Here we search for one setting. What biaxial strain in the (001) plane brings the density of ScTaO4 (P2_1/c) to 6.77 g/cm³? We accept any result within 0.01 g/cm³. The runs use VASP with PBE. The available settings are -3.6, -2.4, -1.2 and 0 %. No values in between can be computed here.

Run one, at 0 %, gives 6.68 g/cm³. Physics tells us that stretching a crystal usually lowers its density. The value is too low, so we step to −1.2 %. The result is 6.77 g/cm³. This is within the tolerance, and the search ends. In total we made two runs.